Which of 8 crystals that contain ruthenium has a density of states at the Fermi level of 0.85 states/eV per atom, within 0.01 states/eV per atom? The density of states at the Fermi level is calculated for one candidate at a time with LDA in GPAW 26.7.0.

The following values of mean nearest-neighbour distance come from earlier calculations on the candidates.

```
candidate  structure  mean nearest-neighbour distance (Å)
Al2NiRu       P4/mmm                               2.5111
Ga2IrRu       P4/mmm                               2.5692
Ga2NiRu       P4/mmm                               2.5174
Al2CoRu       P4/mmm                               2.4849
Al2PdRu       P4/mmm                               2.5590
RuSi2       fluorite                               2.4276
Al2CuRu       P4/mmm                               2.5422
Ga2PtRu       P4/mmm                               2.5840
```

Earlier results for crystals that contain ruthenium show that those with a larger mean nearest-neighbour distance mostly have a lower density of states at the Fermi level. This guides the choice of the next candidate.

1. For the first candidate, Ga2NiRu, the result is 0.35 states/eV per atom.
2. Since the value is too low, the search turns to a smaller mean nearest-neighbour distance, choosing Al2CoRu (2.4849 Å). It gives 0.58 states/eV per atom.
3. Too low, so RuSi2 is tried next, with a smaller mean nearest-neighbour distance of 2.4276 Å. Its result is 0.85 states/eV per atom.

Since the value is within the tolerance, this crystal is the answer, and no further crystals need to be checked.